# Searching among films that contain indium for a set value of surface energy

This search covers 15 films that contain indium. The target is a surface energy of 2.31 J/m², within 0.07 J/m². LDA calculations in Quantum ESPRESSO 7.5 are run for one candidate at a time. Earlier calculations give the mean nearest-neighbour distance for every candidate. The following table lists them.

```
candidate           crystal structure    film  mean nearest-neighbour distance (Å)
Sc3AlInN5(110)                   I4mm   4.4 Å                                 2.07
Al4InSbAs4(010)                  Imm2   8.2 Å                                 2.47
InGaZnO4(11-20)                   R3m   8.2 Å                                 1.92
Sc3AlIn2N6(100)                  C2/m  14.1 Å                                 2.11
Sc2AlIn3N6(010)                  C2/m   4.8 Å                                 2.10
Sc2InN3(11-20)                   P3m1   6.9 Å                                 2.02
InP(110)                  zinc blende   8.2 Å                                 2.50
In2O3(0001)                      R-3c   9.6 Å                                 2.06
GaIn2P3(100)                     Imm2   8.0 Å                                 2.38
In2Si2O7(110)                    C2/m  15.4 Å                                 1.71
GaInO3(10-10)                P6_3/mmc   8.6 Å                                 1.95
AlGaInN3(001)                    P2_1   4.9 Å                                 1.85
AlInSbAs(11-20)                  P3m1   6.4 Å                                 2.54
GaInBi2(001)                    P-4m2  19.0 Å                                 2.95
Al3In2As3P2(11-20)                R3m   4.0 Å                                 2.38
```

Earlier results indicate a rule for films that contain indium. Those with a larger mean nearest-neighbour distance mostly show a lower surface energy. The search relies on this rule. We start with In2O3(0001). The calculation gives 1.41 J/m². This is too low. A crystal with a smaller mean nearest-neighbour distance is next: AlGaInN3(001), with 1.85 Å. It gives 2.27 J/m². This crystal meets the requirement. The search ends after two runs.